### Screening crystals of the WC type for a target maximum zone-centre phonon frequency without LO shift

A maximum zone-centre phonon frequency without LO shift of 166.2 cm⁻¹, with a tolerance of 20.0 cm⁻¹, is to be found among 12 crystals of the WC type. Each candidate is calculated separately with PBE in the unnamed plane-wave code.

From earlier calculations, volume per atom is available for every candidate and is given in the table below.

```
candidate  volume per atom (Å³)
AlSn                     25.399
WC                       10.526
LuHf                     25.103
MoP                      14.531
TaC                      11.606
NbN                      10.945
AuPt                     16.762
HfAl                     19.691
InCd                     25.670
MoSb                     19.982
ZnIn                     22.258
ZrHf                     22.971
```

The choice was guided by a trend seen in earlier results for crystals of the WC type: a larger volume per atom mostly comes with a lower maximum zone-centre phonon frequency without LO shift. Starting with InCd, a value of 98.8 cm⁻¹ is found. This is too low, so a crystal with a smaller volume per atom is taken next: ZrHf, with a volume per atom of 22.971 Å³. It gives 125.3 cm⁻¹. The linear estimate based on the last two points gives a volume per atom of about 18.805 Å³. Among the candidates not yet calculated, HfAl is closest at 19.691 Å³. It gives 288.6 cm⁻¹. A straight line through the last two results puts the target at a volume per atom of about 22.149 Å³. Of the remaining candidates, ZnIn comes nearest (22.258 Å³), and it gives 156.3 cm⁻¹. With the target of 166.2 cm⁻¹ matched within tolerance, the search ends at this crystal after four runs.